# Finding the strain along [001] under uniaxial stress that gives HfO2 (P4_2/nmc) the wanted mean nearest-neighbour distance

To find the strain along [001] under uniaxial stress that gives HfO2 (P4_2/nmc) a mean nearest-neighbour distance of 2.050 Å (within 0.001 Å), I ran VASP 6.6.1 with PBEsol at several settings. Keep in mind that the settings are limited to -2, -1, 0, +1 and +2 %.

I began with a run at 0 %. It came out at 2.057 Å. The value was too high. With one point I didn't know the direction, so I tried +2 %. That gave 2.049 Å. This lies within the tolerance of the target. The search took two runs. Between the runs, an interpolation puts exactly 2.050 Å near +1.75 %.